**Finding a crystal with a chosen minimum direct gap among crystals of four elements**

We have 12 crystals of four elements, and we want to find one with a minimum direct gap of 1.92 eV, within 0.08 eV. The minimum direct gap is calculated with PBE+D3(BJ) in GPAW, one candidate at a time. The atomic positions and cell shapes come from an earlier relaxation with PBEsol. Before we start, it helps to look at the known mean atomic mass of each candidate, listed below.

| candidate | mean atomic mass (u) |
|---|---|
| CsPH2O4 (P2_1) | 28.7 |
| Ga2InAsP2 (Imm2) | 65.2 |
| Al2GaAs2P (P3m1) | 50.8 |
| MgCd2HgTe4 (Cm) | 120.0 |
| MgZnCd2Se4 (Cm) | 78.8 |
| AlGa2AsP2 (Imm2) | 50.5 |
| Zn6CdHgS8 (P3m1) | 60.1 |
| Zn2SiGeN4 (P2_1) | 35.9 |
| Al5Ga5C6N2 (P3m1) | 32.4 |
| Zn2GaCuS4 (I-42m) | 49.0 |
| Cs2GeSnI6 (P4/m) | 121.9 |
| Mg6Cd2Se3S5 (P3m1) | 48.0 |

When we choose among the candidates, a pattern from earlier results helps. In crystals of four elements, those with a higher mean atomic mass mostly have a smaller minimum direct gap.

To begin, we calculate Zn2GaCuS4 and obtain a minimum direct gap of 1.35 eV. Too low, so next comes Zn2SiGeN4 with a lower mean atomic mass of 35.9 u, giving 2.74 eV. From a straight line through the two most recent results, we aim for a mean atomic mass of about 43.6 u. The nearest candidate left is Mg6Cd2Se3S5, at 48.0 u, and the calculation gives 1.43 eV. The search has now run its course without finding the crystal it was looking for. Based on the results and the rule we followed, the mean atomic mass of that crystal should lie between 35.9 u and 48.0 u. The remaining candidates all lie outside this range. For reference, the closest result was that of Mg6Cd2Se3S5, at 1.43 eV.